# Identifying, among crystals of space group Cm that contain sulfur, a crystal with the required density

Which of 11 crystals of space group Cm that contain sulfur attains a density of 7.03 g/cm³, within a tolerance of 0.10 g/cm³? Candidates are calculated in turn, at the PET-MAD-S 1.6+D3(BJ) level in UPET 0.3.1. The table below gives the mean atomic mass of each candidate, which is known in advance.

```
candidate   mean atomic mass (u)
Zn5PbSe3S3                  72.3
W3Se2S4                     93.1
Sn3SeS5                     66.2
WMoTeS3                     83.9
Zn4TeSeS2                   66.5
W4TeS7                      90.6
Cd5PbSe3S3                  91.9
W2Mo2Se3S5                  79.7
Hg5PbSe3S3                 128.6
Sn2SeS3                     68.8
W3MoS2O6                    67.3
```

For crystals of space group Cm that contain sulfur, previous results indicate that the density tends to be higher when the mean atomic mass is higher. This tendency informs which candidate is tried.

First in line is W4TeS7, with a calculated density of 7.89 g/cm³. Being too high, the result points towards a lower mean atomic mass. The choice falls on W2Mo2Se3S5 (79.7 u), which gives 7.03 g/cm³. This is the crystal that was sought, and the search ends after two runs.